# Biaxial strain in the (0001) plane and the mean nearest-neighbour distance of ZnCdTe2 (R3m)

At which biaxial strain in the (0001) plane does the mean nearest-neighbour distance of ZnCdTe2 (R3m) reach 2.6552 Å, within 0.0010 Å? We answer this with bond-order calculations in LAMMPS. Runs are restricted to -2.25, -1.5, -0.75 and 0 %, and no other settings can be requested.

Starting at 0 %, the result is 2.6647 Å. So far the result is too high. It is known that stretching a crystal usually moves its atoms apart, so −1.5 % is the next setting to try. It gives 2.6528 Å. Since −1.5 % and 0 % bracket the target, we try −0.75 %, between them, and get 2.6585 Å. Between −1.5 % and −0.75 % there is no further setting, and the target 2.6552 Å lies between their results. Neither is within the tolerance. The closest result is 2.6528 Å, from −1.5 %. Interpolating linearly, the target would be met at about −1.18 %.